We search 11 crystals with the cubic perovskite structure for a minimum direct gap of 2.62 eV, allowing 0.30 eV. The candidates are calculated one after another with G0W0@PBE, using ABINIT 10.8.3. The structures used here come from an earlier relaxation with PBEsol.

For all candidates, the mean atomic mass is known in advance:

| candidate | mean atomic mass (u) |
|---|---|
| CsMgF3 | 42.8 |
| RbMgF3 | 33.4 |
| CaHfO3 | 53.3 |
| KPbBr3 | 97.2 |
| YAlO3 | 32.8 |
| CsPbCl3 | 89.3 |
| NaPbI3 | 122.2 |
| CsCdF3 | 60.5 |
| RbCdF3 | 51.0 |
| KCdF3 | 41.7 |
| RbNbO3 | 45.3 |

For crystals with the cubic perovskite structure, earlier results show that mean atomic mass and minimum direct gap mostly move in opposite directions: a higher mean atomic mass usually means a smaller minimum direct gap. The choice follows from this.

1. Our first choice is YAlO3, and its minimum direct gap is 5.32 eV.
2. This is too high, so the next candidate should have a higher mean atomic mass: CaHfO3, with 53.3 u. It gives 5.61 eV.
3. The rule of thumb fails for CaHfO3, whose result moved away from the target. So the mean atomic mass is not the whole story. We continue the search. Since the value is too high, we choose CsPbCl3, whose mean atomic mass is higher, at 89.3 u. Its result is 3.19 eV.
4. From a straight line through the two latest results, we expect the target near a mean atomic mass of 97.8 u. The nearest remaining candidate is KPbBr3, with 97.2 u, which gives 2.47 eV.

This crystal meets the target of 2.62 eV within the tolerance, so it is the one we wanted.